## Which strain along [111] under uniaxial stress gives ZnN2O6 (Pa-3) the volume per atom I want

I wanted the strain along [111] under uniaxial stress at which ZnN2O6 (Pa-3) has a volume per atom of 11.789 Å³, to within 0.010 Å³. To find it, I ran PBEsol in Quantum ESPRESSO. I have -1.5, 0, +1.5 and +3 % to choose from when setting up runs, and nothing in between.

I began with 0 % and got 11.643 Å³.

The result so far is too low. Since stretching a crystal usually gives it more volume, I moved to +1.5 %, which gives 11.718 Å³.

A straight line through the last two runs reaches the target at about +2.9 %. The nearest setting available is +3 %, which gives 11.795 Å³.

That meets the target: +3 %, with 11.795 Å³, after three runs.